There are 13 crystals that contain indium to choose from. The aim is a minimum direct gap of 3.289 eV, within 0.100 eV. Candidates are calculated one after the other with LDA in VASP.

For each candidate, earlier calculations provide the volume per atom. The table collects these values.

```
candidate   structure  volume per atom (Å³)
Y2GaInS6        P-6m2                 22.69
TaInSn2O6      P4/mmm                 13.26
Sc2GaIn2N5        R3m                 11.12
In2S3            Imm2                 24.42
Y6GaInN8         C2/m                 13.17
ScAlGaInO6         R3                 10.33
Zn2AlInO5    P6_3/mmc                 11.07
Al3InO6          C2/m                 10.50
Sc2AlIn2N5        R3m                 10.91
InPb2PO6       P4/mmm                 12.06
Y2ScInN4         R-3m                 12.77
Ga2InBN4         P3m1                 10.71
AlGaIn2O6          R3                 10.61
```

Earlier results for crystals that contain indium show a pattern. Those with a larger volume per atom mostly have a smaller minimum direct gap. This guides our choice among them.

The search begins with Sc2GaIn2N5, which gives 2.007 eV. Since the result is too low, the next candidate has a smaller volume per atom. It is ScAlGaInO6, whose volume per atom is 10.33 Å³. The calculation gives 3.283 eV. This crystal meets the target within the tolerance. No further candidates are needed.